Task: find the pressure that brings the lattice parameter c of H3C4S2NO (P-1) to 10.626 Å (tolerance 0.020 Å). Method: HSE06+D3, program: VASP 6.6.1. The calculations are restricted to the settings 0, 0.5, 1 and 1.5 GPa.

At 0 GPa, the first run yields 10.794 Å.

The current result is too high. It is known that pressure usually shortens the lattice parameters. The search therefore moves to 1 GPa, which yields 10.461 Å.

The linear estimate from the last two runs is about 0.50 GPa. The next run is at the nearest setting, 0.5 GPa, and gives 10.621 Å.

This meets the target 10.626 Å within the tolerance. The search ends, having taken three runs.